**Determination of the pressure that gives BaFe2As2 (I4/mmm) a prescribed lattice parameter a**

This entry determines the pressure at which BaFe2As2 (I4/mmm) attains a lattice parameter a of 3.8724 Å, within a tolerance of 0.0050 Å. The calculations use PBEsol and were run in VASP. The available settings are restricted to 0, 5, 10 and 20 GPa, and no intermediate values can be computed.

The search begins at 0 GPa, where the value obtained is 3.9085 Å.
The value obtained so far is too high. Since pressure usually shortens the lattice parameters, the next run is made at 5 GPa, which gives 3.8691 Å.
It agrees with the target of 3.8724 Å within the tolerance, which concludes the search.